Here's a search through 10 films with (11-20) faces for an electron affinity of 3.47 eV (tolerance 0.08 eV). Each electron affinity is an r2SCAN calculation in GPAW, done one candidate at a time. The structures themselves come from an earlier relaxation with LDA, not with the method used here.

For each candidate, the band gap is already available from earlier calculations:

```
candidate        crystal structure    film  band gap (eV)
BeGeAs2(11-20)                 R3m   7.6 Å           0.39
CdHgTeSe(11-20)               P3m1   8.8 Å           1.41
GaP(11-20)                wurtzite   7.6 Å           2.05
GaBP2(11-20)                   R3m   7.0 Å           1.00
GaInAsP(11-20)                 R3m   8.1 Å           1.46
NaYF4(11-20)                  R-3m   7.7 Å           6.99
GaInBiAs(11-20)               P3m1   4.3 Å           1.62
NaAlSeS(11-20)                 R3m  16.2 Å           2.43
Ga3SbAsP(11-20)               P3m1   6.0 Å           0.36
Al2BiAs(11-20)                 R3m   8.4 Å           0.94
```

What helps here is that, in earlier results for films with (11-20) faces, a larger band gap has mostly come with a smaller electron affinity. So the band gap can guide which one to check.

Ga3SbAsP(11-20) comes first, at 4.84 eV. Too high. Moving to a larger band gap, the next candidate is NaAlSeS(11-20) (2.43 eV), which gives 2.68 eV. From the last two results, a linear estimate gives a band gap of about 1.67 eV. Of the remaining crystals, GaInBiAs(11-20) is nearest with 1.62 eV. Its result is 3.49 eV. GaInBiAs(11-20) meets the target with 3.49 eV, against 3.47 eV, after three runs.